Setting the biaxial strain in the (001) plane for a given density of LaYTe6 (Amm2)

For LaYTe6 (Amm2), the biaxial strain in the (001) plane is to be found at which the density comes to 6.796 g/cm³, with a tolerance of 0.010 g/cm³. The runs are done with PBE+D3(BJ) in GPAW. Runs can be performed at the following settings only: 0, +0.8, +1.6 and +2.4 %.

The first run is made at 0 %, and 6.900 g/cm³ is obtained. Because stretching a crystal usually lowers its density, a value that is too high indicates on which side the next setting should lie. The setting +0.8 % was taken and yielded 6.825 g/cm³. The last step went the right way but not far enough, so +1.6 % is tried next. It gives 6.754 g/cm³. Since no setting lies between +0.8 % and +1.6 %, and neither of their results is within the tolerance of the target, the search stops here. The target of 6.796 g/cm³ is bracketed by the two results. The closest result is 6.825 g/cm³, at +0.8 %, and a straight-line estimate gives about +1.13 % for 6.796 g/cm³.